Here we search for the strain along [110] under uniaxial stress at which the volume per atom of LiHO (P4/nmm) equals 8.23 Å³ to within 0.01 Å³, using r2SCAN+D3(BJ) in the unnamed code. We can only run the calculation at -2.4, -1.6, -0.8 and 0 %.

To begin with, we calculate at 0 % and get 8.34 Å³. With the value too high at this point, the physics helps: stretching a crystal usually gives it more volume. Following that, the next setting is -1.6 %, which gave 8.27 Å³. From a straight line through the two latest points, the target should lie near -2.51 %. At -2.4 %, the nearest available setting, we get 8.23 Å³. This meets the target of 8.23 Å³ within the tolerance, so no further runs are needed.